# Formation energy among crystals that contain tin

Using PBEsol in VASP 6.6.1, the formation energy of 12 crystals that contain tin is calculated one candidate at a time until one lies within 0.080 eV/atom of -1.875 eV/atom. The known mean atomic mass of the candidates is as follows.

| candidate | structure | mean atomic mass (u) |
|---|---|---|
| Li2AlGa2Sn | Cm | 49.8 |
| Cu4AgSn | F-43m | 80.1 |
| Zn4SnO5 | R3m | 46.0 |
| SiGe2SnO8 | Pmmm | 35.0 |
| Si2Ge3Sn | I-4m2 | 65.5 |
| SnAs | rock salt | 96.8 |
| Cu4SiSnO8 | I-4 | 37.8 |
| Cd2SnPb2S5 | R3m | 91.8 |
| LuZnSn | half-Heusler | 119.7 |
| Hf2GeSnO8 | C2/m | 56.4 |
| SnPbAs2 | I-42d | 118.9 |
| In3Ag2Sn | C2/m | 113.2 |

Earlier results for crystals that contain tin show that those with a higher mean atomic mass mostly have a higher formation energy. This trend guides the choice of candidates.

A first calculation for Cd2SnPb2S5 gives -0.515 eV/atom. This is too high, so a crystal with a lower mean atomic mass is next: Zn4SnO5, with a mean atomic mass of 46.0 u. It gives -1.350 eV/atom. This lies above the target. With its lower mean atomic mass of 35.0 u, SiGe2SnO8 is calculated next and gives -1.914 eV/atom. With a result inside the tolerance, this is the crystal sought, found after three runs.